## Finding the strain along [100] under uniaxial stress that gives Ti2SiGe (Pmmm) a set mean nearest-neighbour distance

The task was to find the strain along [100] under uniaxial stress that brought the mean nearest-neighbour distance of Ti2SiGe (Pmmm) to 2.6327 Å, within 0.0010 Å. Calculations were done with PBEsol in GPAW 26.7.0. The available runs covered -0.8, 0, +0.8 and +1.6 % and no other settings.

The first run, at 0 %, gave 2.6168 Å. The result so far was too low. It is known that stretching a crystal usually moves its atoms apart, so +0.8 % was chosen next and gave 2.6247 Å. A linear estimate from the last two runs put the target near +1.61 %, so we ran at +1.6 %, the closest setting available. It gave 2.6332 Å. This met the target of 2.6327 Å within the tolerance after three runs in total.